## Looking for the right formation energy among crystals that contain calcium

Which of 12 crystals that contain calcium has a formation energy of −0.527 eV/atom, within 0.080 eV/atom? To find out, we calculate the formation energy with PBEsol in GPAW, one candidate at a time. We can start from earlier results, which give the following values of mean nearest-neighbour distance for the candidates.

```
candidate   structure  mean nearest-neighbour distance (Å)
Ca2NCl          P-3m1                                2.553
CaAlBiO        P6_3mc                                2.172
Ca3La3Sn2        Pmmm                                3.475
CaLi2          I4/mmm                                3.151
CaZrSnPbO6      F-43m                                2.200
CaAs2O6         P-31m                                1.911
CaMnSeS            Cm                                2.665
Ca2TiGeN4         I-4                                2.018
Ba2CaB2O6        C2/m                                1.721
CaZnGaPt          R3m                                2.644
Ca2ZnH6        I4/mmm                                1.964
CaCd2BiAs        P3m1                                2.854
```

For crystals that contain calcium, earlier results show that mean nearest-neighbour distance and formation energy tend to rise together: a larger mean nearest-neighbour distance mostly means a higher formation energy. We use this to pick the next candidate. CaLi2 goes first, and its formation energy comes out at 0.009 eV/atom. The result is above the target, so we turn to a crystal with a smaller mean nearest-neighbour distance, namely CaCd2BiAs (2.854 Å), which gives −0.431 eV/atom. The last two results, joined by a straight line, reach the target at a mean nearest-neighbour distance of about 2.789 Å. Among the remaining crystals, CaMnSeS is nearest with 2.665 Å, giving −1.175 eV/atom. Here the search runs out of options. The results and the rule behind the search agree that the mean nearest-neighbour distance should lie between 2.665 Å and 2.854 Å, and no candidate we have not yet tried comes within those bounds. For comparison, CaCd2BiAs got closest, at −0.431 eV/atom.